Which thickness of a film with (11-20) faces gives Zn3CdS4 (P3m1) a band gap of 2.66 eV? A deviation of up to 0.03 eV is accepted. The band gap is calculated with PBE+D3(BJ) in SIESTA. The structures were relaxed beforehand with PBE. Only 3.9, 5.9, 7.8 and 9.8 Å are open to calculation.

We start at 9.8 Å and get 2.43 eV. The result is too low, and the first run sat at the edge of the range. So only one direction is left. Running 7.8 Å gives 2.56 eV.

The value moved toward the target but did not reach it. A run further on, at 5.9 Å, gives 2.66 eV. Close enough to the target of 2.66 eV. The search ends after three runs.